Goal: find, among 11 crystals that contain germanium, a crystal whose mean nearest-neighbour distance is 2.69 Å give or take 0.05 Å. Method: PET-MAD-S 1.6, code: UPET, one crystal per run.

The candidates and their known mean atomic mass are listed in the table below.

| candidate | structure | mean atomic mass (u) |
|---|---|---|
| MgAg2GeTe4 | I-4 | 102.88 |
| SiGe5N8 | Pm | 35.95 |
| TiGeO4 | Cmmm | 30.75 |
| Si6GeC | Cm | 31.64 |
| CaGa2GeTe | P6_3mc | 75.95 |
| GeSnF4 | C222_1 | 44.56 |
| Si4GeC | Cm | 32.83 |
| Ge2Sn4Te3Se3 | P2/m | 103.32 |
| GeSnO4 | I4_1md | 42.56 |
| Ge3Sn | Fm-3m | 84.15 |
| ZnGeN2 | P3m1 | 41.51 |

Among crystals that contain germanium, a higher mean atomic mass mostly goes with a larger mean nearest-neighbour distance, according to earlier results. This tells us where to look first.

For Ge3Sn, the first candidate, the mean nearest-neighbour distance is 3.00 Å. Too high. The next candidate is CaGa2GeTe, with a lower mean atomic mass of 75.95 u, and it gives 2.67 Å. Target reached: CaGa2GeTe comes out at 2.67 Å, close enough to 2.69 Å.